We search 14 films that contain copper for a surface energy of 1.67 J/m², within 0.05 J/m², using EAM calculations in LAMMPS, one candidate after another.

From earlier calculations, the mean nearest-neighbour distance is already known for each candidate:

| candidate | crystal structure | film | mean nearest-neighbour distance (Å) |
|---|---|---|---|
| Ni2Cu(100) | I4/mmm | 4.9 Å | 2.4825 |
| Al4Cu3(100) | C2/m | 13.1 Å | 2.5523 |
| CoCuPt(11-20) | P3m1 | 4.0 Å | 2.5054 |
| Al3Cu4(100) | C2/m | 12.7 Å | 2.5551 |
| TiAlCu2(110) | P4mm | 6.2 Å | 2.5771 |
| NiCu2Pt(010) | Cm | 4.0 Å | 2.5003 |
| Co9Cu(010) | Amm2 | 12.5 Å | 2.4815 |
| Co2Ni2Cu(001) | Immm | 6.2 Å | 2.4781 |
| TiAl2Cu(100) | Imm2 | 8.2 Å | 2.7066 |
| Cu3Au(11-20) | R-3m | 5.4 Å | 2.5038 |
| Zr2Cu(001) | I4/mmm | 22.1 Å | 2.8061 |
| Co2NiCu2(001) | Immm | 18.6 Å | 2.4946 |
| CoNiCu(110) | I4mm | 3.5 Å | 2.4779 |
| Al3Cu(010) | R-3m | 8.4 Å | 2.5853 |

The choice is guided by earlier results for films that contain copper, where a lower surface energy is mostly found together with a larger mean nearest-neighbour distance. The first candidate is Cu3Au(11-20), with a surface energy of 1.55 J/m². Too low. A smaller mean nearest-neighbour distance is needed, so Ni2Cu(100) (2.4825 Å) is next, giving 3.02 J/m². Drawing a straight line through the last two results gives a mean nearest-neighbour distance of about 2.5021 Å. The closest remaining candidate is NiCu2Pt(010), at 2.5003 Å, which gives 2.41 J/m². No untried candidate has a mean nearest-neighbour distance between 2.5003 Å and 2.5038 Å, which is where the results so far and the search rule place the wanted crystal. With that, the search is over after three runs. The nearest value came from Cu3Au(11-20): 1.55 J/m².